To find which of 11 crystals that contain tin had a minimum direct gap of 1.60 eV (tolerance 0.04 eV), I calculated the minimum direct gap candidate by candidate using SIESTA with PBE+U. The crystal structures had been relaxed with PBE before these calculations. The table below gives the known mean atomic mass of each candidate.

| candidate | structure | mean atomic mass (u) |
|---|---|---|
| SrTi2SnO6 | P4mm | 39.8 |
| Ba2TiSnO6 | Pmm2 | 53.7 |
| Ca2TiSnO6 | P4/mmm | 34.3 |
| Ba2TiSnO6 | Fm-3m | 53.7 |
| Ba3Ti2SnO9 | P4/mmm | 51.4 |
| SrSn2PbO6 | P4/mmm | 62.8 |
| HfSnPb2O6 | Pmm2 | 80.8 |
| MgGeSn2O6 | R3 | 43.0 |
| Ca2TiSnO6 | Pmm2 | 34.3 |
| ZrSnPb2O6 | Pmm2 | 72.0 |
| Mg2TiSnO6 | P4/mmm | 31.1 |

Earlier results for crystals that contain tin showed that those with a higher mean atomic mass mostly had a smaller minimum direct gap, so I used that to guide the choice.

First I calculated MgGeSn2O6. Its minimum direct gap was 2.10 eV. Too high, so I moved to a higher mean atomic mass and tried SrSn2PbO6, whose mean atomic mass is 62.8 u. The result was 1.58 eV. With this crystal inside the tolerance, the search was complete after two runs.